The aim of this part was to find the biaxial strain in the (001) plane at which the minimum direct gap of KLaSn2O6 (I-42m) reached 1.794 eV, within 0.010 eV. To answer this, calculations were run with PBEsol in VASP. Calculations could be done only for the settings -2.25, -1.5, -0.75 and 0 %, and no values between or beyond these were available.

The first setting tried was 0 %, and the result was 1.694 eV. The value from the first run was too low, and that run had been made at one end of the range of settings. This left only settings on one side, and of these -1.5 % was run next, giving 1.894 eV. A linear estimate based on the last two runs gave about -0.75 %. The run at the nearest available setting, -0.75 %, gave 1.796 eV. This met the target of 1.794 eV within the tolerance, so the search was complete.

The table below gives every run that was made, in the order in which it was done.

| strain (%) | minimum direct gap (eV) |
|---|---|
| 0 | 1.694 |
| -1.5 | 1.894 |
| -0.75 | 1.796 |